**Candidates among crystals of four elements for a specified minimum direct gap**

The aim is to find, among 10 crystals of four elements, a crystal with a minimum direct gap of 5.118 eV, to within 0.200 eV. Each candidate is calculated in turn with PBE0@PBE in GPAW 26.7.0. Structures had been relaxed with PBEsol prior to these runs. The mean atomic mass is already known for each candidate, as listed below.

| candidate | structure | mean atomic mass (u) |
|---|---|---|
| Ba2NaIO6 | Fm-3m | 52.05 |
| Ba2TaAlO6 | Fm-3m | 57.86 |
| Al2BSbAs2 | I-4m2 | 56.06 |
| Mg3Cd3Te5Se | Cm | 93.93 |
| ZnCdW2O8 | P2 | 56.12 |
| Sr2LaNbO6 | Pmm2 | 50.30 |
| In2BAsP2 | Imm2 | 62.89 |
| SrCaZr2O6 | Amm2 | 40.61 |
| CsRbSnF6 | P3m1 | 50.12 |
| AlIn2AsP2 | I-4m2 | 65.58 |

I rely on a trend from earlier results for crystals of four elements: those whose mean atomic mass is higher mostly have a minimum direct gap that is smaller. Starting with Al2BSbAs2, I obtain 1.692 eV. Below the target, so the next candidate should have a lower mean atomic mass. SrCaZr2O6, at 40.61 u, gives 6.562 eV. The linear estimate from the last two runs is a mean atomic mass near 45.19 u. The closest remaining candidate is CsRbSnF6, at 50.12 u. It gives 8.622 eV. The run for CsRbSnF6 goes against the tendency. Other factors besides the mean atomic mass matter. As the value is too high, a candidate with a higher mean atomic mass is selected, namely Ba2NaIO6, with 52.05 u. Its result is 4.985 eV. That puts it within the tolerance of the target, so this is the crystal sought, found after four runs.